**Finding the biaxial strain in the (111) plane that sets the density of Tl2SiF6 (Fm-3m)**

We wish to know the biaxial strain in the (111) plane at which the density of Tl2SiF6 (Fm-3m) comes to 6.242 g/cm³, give or take 0.007 g/cm³. Calculations with PBEsol, carried out in Quantum ESPRESSO 7.5, will settle the question. The settings at which a run can be made are -3, -2, -1 and 0 %, and none besides.

A first calculation at 0 % yields 6.151 g/cm³.

Our value is too low at this stage. Since stretching a crystal usually lowers its density, the next setting to try is -2 %, and it gives 6.242 g/cm³. This is within the tolerance, so the search stops here.